Exercise: tuning the volume per atom of Al4TeSe2S (P3m1) through the biaxial strain in the (0001) plane

Problem: at which biaxial strain in the (0001) plane does the volume per atom of Al4TeSe2S (P3m1) reach 25.502 Å³, within 0.050 Å³? We answer this with calculations using PBE+D3(BJ) in VASP 6.6.1. Runs are possible only at the settings -1.5, -0.75, 0, +0.75 and +1.5 %.

At 0 %, the calculation gives 25.098 Å³.

We have a value that is too low. It is known that stretching a crystal usually gives it more volume. That points the search toward +1.5 %. With +1.5 % we obtain 25.626 Å³.

The target is enclosed by the runs at 0 % and +1.5 %. A run at +0.75 %, inside this range, gives 25.363 Å³.

The results for +0.75 % and +1.5 % lie on either side of 25.502 Å³. These two settings are neighbours. Neither is within the tolerance. We therefore keep +1.5 %, whose result is 25.626 Å³. The target would be reached at about +1.15 % on a straight line between them.